# Search among films that contain chromium for a specified value of the surface energy

A surface energy of 3.590 J/m², within 0.090 J/m², is sought among 12 films that contain chromium. For this purpose, the candidates are calculated individually with MACE at the MACE-MPA-0 level. The candidates are listed below together with their mean nearest-neighbour distance, taken from earlier calculations.

```json
[
  {"candidate": "TaCrO4(110)", "crystal structure": "I4_1md", "film": "9.3 Å", "mean nearest-neighbour distance (Å)": 1.9295},
  {"candidate": "Cr2MoGe6(001)", "crystal structure": "C222", "film": "6.7 Å", "mean nearest-neighbour distance (Å)": 2.6566},
  {"candidate": "TiCrC2(11-20)", "crystal structure": "R-3m", "film": "8.8 Å", "mean nearest-neighbour distance (Å)": 1.9924},
  {"candidate": "CrTe(10-10)", "crystal structure": "NiAs type", "film": "3.6 Å", "mean nearest-neighbour distance (Å)": 2.8112},
  {"candidate": "Nb2MnCrP2(100)", "crystal structure": "Pmn2_1", "film": "5.3 Å", "mean nearest-neighbour distance (Å)": 2.4197},
  {"candidate": "CrAgTe2(11-20)", "crystal structure": "R3m", "film": "4.1 Å", "mean nearest-neighbour distance (Å)": 2.6795},
  {"candidate": "CrB(001)", "crystal structure": "Cmcm", "film": "7.3 Å", "mean nearest-neighbour distance (Å)": 1.9281},
  {"candidate": "NbCr2WN2(110)", "crystal structure": "P4mm", "film": "8.5 Å", "mean nearest-neighbour distance (Å)": 2.0313},
  {"candidate": "HfTiCrN3(010)", "crystal structure": "Imm2", "film": "6.5 Å", "mean nearest-neighbour distance (Å)": 2.0950},
  {"candidate": "Nb2Cr2CN(110)", "crystal structure": "P4mm", "film": "8.6 Å", "mean nearest-neighbour distance (Å)": 2.0063},
  {"candidate": "CrPbO4(010)", "crystal structure": "Cmmm", "film": "13.4 Å", "mean nearest-neighbour distance (Å)": 1.9962},
  {"candidate": "CrSi2(0001)", "crystal structure": "P6_222", "film": "4.2 Å", "mean nearest-neighbour distance (Å)": 2.4503}
]
```

The choice of the next candidate was guided by earlier results for films that contain chromium, according to which the surface energy mostly falls as the mean nearest-neighbour distance rises. A first calculation is performed for Nb2MnCrP2(100) and yields a surface energy of 2.097 J/m². As the value falls short of the target, a candidate with a smaller mean nearest-neighbour distance is chosen, namely CrB(001) (1.9281 Å), which yields 3.590 J/m². This is within the tolerance of the target, 3.590 J/m², and this crystal is therefore identified as the one sought. The search ended after two runs.